**Searching crystals of space group P4/mmm for a wanted volume per atom**

Among 13 crystals of space group P4/mmm, which one has a volume per atom close to 10.911 Å³? We accept anything within 0.600 Å³. Each run is a revTPSS calculation in VASP 6.6.1.

We do know the mean atomic mass of every candidate. The table lists it:

| candidate | mean atomic mass (u) |
|---|---|
| ZrGeN2 | 47.97 |
| Cd2SeS | 83.96 |
| CaSn2Pb | 121.17 |
| LaYSb2 | 117.83 |
| Sr2TiSnO6 | 43.78 |
| CaCdSn2 | 97.48 |
| AlGaCo2 | 53.64 |
| Mg2TaAlO6 | 35.25 |
| TiNbAl5W | 57.44 |
| TiNbAl6 | 37.83 |
| ZrHfN2 | 74.43 |
| HfSn3O6 | 63.06 |
| AlGaRu2 | 74.71 |

Here is a rule of thumb for crystals of space group P4/mmm. When the mean atomic mass is higher, the volume per atom is mostly larger, too. Earlier results support this, and we use it to choose. The search begins with LaYSb2. Its volume per atom is 31.852 Å³. The result is too high, so the next mean atomic mass should be lower. Mg2TaAlO6 has 35.25 u. It gives 11.298 Å³. This meets 10.911 Å³ within the tolerance. So the search has found its crystal.